Adjusting the strain along [110] under uniaxial stress to set the volume per atom of WSi2 (I4/mmm)

We seek the strain along [110] under uniaxial stress at which WSi2 (I4/mmm) has a volume per atom of 13.144 Å³, to within 0.020 Å³, and determine it with PBEsol calculations in VASP 6.6.1. Calculations are available only at the following settings: -2.4, -1.2, 0, +1.2 and +2.4 %.

A first calculation at 0 % yields 13.379 Å³.

It helps here to recall that stretching a crystal usually gives it more volume. The value obtained so far is too high, so the next run uses -1.2 %, on the side this indicates, and yields 13.264 Å³.

Drawing a straight line through the last two results, we expect the target at about -2.5 %. The closest setting we can use is -2.4 %. It gives 13.151 Å³.

The target of 13.144 Å³ is thus met within the tolerance, and the search ends.